Finding the pressure that gives LiNbO3 (R-3) a target mean nearest-neighbour distance

At which pressure does the mean nearest-neighbour distance of LiNbO3 (R-3) come to 1.9385 Å, within 0.0020 Å? Calculations with AM05 in VASP answer the question. The data set contains runs at 0, 4, 8 and 12 GPa only.

We start at 0 GPa and obtain 1.9557 Å. Because the value is too high and pressure usually brings the atoms closer together, the search chooses 4 GPa next. That run returns 1.9388 Å. The target, 1.9385 Å, is reached within the tolerance, and the search stops.